### The formation energy of crystals that contain scandium: a targeted screening

Among 11 crystals that contain scandium, we seek one whose formation energy equals −3.350 eV/atom within 0.100 eV/atom, evaluating the candidates one after another with PBEsol in the unnamed code.

The mean nearest-neighbour distance of each candidate is known from earlier calculations and is listed in the following table.

```
candidate            mean nearest-neighbour distance (Å)
ScTaO4 (P2/c)                                       1.95
LuScZr2O7 (Imma)                                    2.10
Sc2Al3GaN6 (C2/m)                                   2.07
ScSbS2 (C2/c)                                       2.55
Sc4GaN5 (I4/m)                                      2.20
ScAl (CsCl type)                                    2.90
Sc2GaN3 (P3m1)                                      2.08
Sc2Al2As3N (I4/mmm)                                 2.32
Sc4Au4GeSn3 (P-43m)                                 2.74
Y4ScAs5 (I4/m)                                      2.80
ScHfAl (P4/nmm)                                     2.92
```

Previous results for crystals that contain scandium suggest that their formation energy mostly rises with the mean nearest-neighbour distance, being higher where the mean nearest-neighbour distance is larger. This relation guided which candidates were tried.

We begin with Sc4Au4GeSn3, which gives −0.800 eV/atom. The value exceeds the target, so the next candidate has a smaller mean nearest-neighbour distance. This is ScTaO4, with 1.95 Å, and it gives −3.263 eV/atom. With −3.263 eV/atom, ScTaO4 meets the target of −3.350 eV/atom, and the search ends after two runs.